**Which of the crystals that contain gallium reaches the wanted band gap?**

The goal is a band gap of 2.0 eV, within 0.1 eV, among 14 crystals that contain gallium. We calculate candidates one by one with HSE06 in the unnamed plane-wave code. A relaxation with PBEsol provides the crystal structures for these calculations. We start from the mean atomic mass, already known for all candidates:

```
candidate,structure,mean atomic mass (u)
Ga3Sb2N,I-4m2,77.78
GaIn3Sb2N2,Pm,85.71
Al4GaSb5,R3m,78.65
GaIn3As2P2,Amm2,78.25
Ga2AsP,P3m1,61.34
AlGa4InAs2P4,Cm,57.87
LiMg6GaO8,P4/mmm,21.91
NbGaO4,P-4m2,37.77
Al2GaInS6,Cm,43.09
MnGaNi,P6_3/mmc,61.12
GaP,zinc blende,50.35
Y2AlGaN4,R3m,41.32
Ga4InAs5,R3m,76.83
GaRh3Ge2,P6/mmm,87.29
```

We choose candidates using a trend from earlier results for crystals that contain gallium: where the mean atomic mass is higher, the band gap is mostly smaller.

Our first calculation, for GaIn3Sb2N2, yields 0.0 eV.

Too low, so we pick AlGa4InAs2P4, with a lower mean atomic mass of 57.87 u, and get 2.0 eV.

This crystal matches the target of 2.0 eV, and the search ends.